# A screen of crystals of two elements for a chosen maximum instantaneous d-shell moment

The aim was to identify which of 12 crystals of two elements had a maximum instantaneous d-shell moment of 2.3 μB within 0.1 μB. Candidates were calculated one after the other with PBEsol+DMFT in w2dynamics 1.1.5 on the bands of Quantum ESPRESSO 7.5. The calculations were carried out on structures relaxed with r2SCAN. DMFT describes the paramagnet at 600 K. For each candidate, the maximum lasting d-shell moment had been obtained in earlier calculations. These values are shown below.

| candidate | structure | max. lasting moment of a d shell (μB) |
|---|---|---|
| TaPd3 | P6_3/mmc | 0.015 |
| TiGe | NiAs type | 0.080 |
| Al3Ru2 | I4/mmm | 0.023 |
| TiAu4 | I4/m | 0.357 |
| TiAu | CsCl type | 0.619 |
| TiAl | P4/mmm | 0.309 |
| Mn5Si2 | R-3m | 1.702 |
| FeSb | P6/mmm | 1.579 |
| InNi3 | P6_3/mmc | 0.179 |
| Mn2P | I4/mcm | 0.748 |
| MoB2 | R-3m | 0.080 |
| Mo2P3 | P-6m2 | 0.054 |

Among crystals of two elements, a larger maximum lasting d-shell moment had mostly gone with a larger maximum instantaneous d-shell moment in earlier results, and this was used to select the next candidate. The first candidate was Mn2P, with a calculated maximum instantaneous d-shell moment of 2.1 μB. The value lay below the target, and the search moved to a larger maximum lasting d-shell moment. The candidate FeSb, with a maximum lasting d-shell moment of 1.579 μB, gave 2.2 μB. This crystal was therefore identified as the one sought, and the search ended after two runs.